In this protocol the strain along [1-100] under uniaxial stress is varied until the volume per atom of SiC (P6_3mc), calculated with PBE in VASP, matches 10.57 Å³ within 0.01 Å³. Only the settings -1, -0.5, 0, +0.5 and +1 % are admissible in the runs, which means that the search proceeds over these values alone.

The search opens with a run at 0 %, which gives 10.50 Å³. As the current result is too low and stretching a crystal usually gives it more volume, the search continues on the side this indicates, with +1 %. That run gives 10.57 Å³. This lies within the tolerance around the target of 10.57 Å³, so the search ends here after two runs.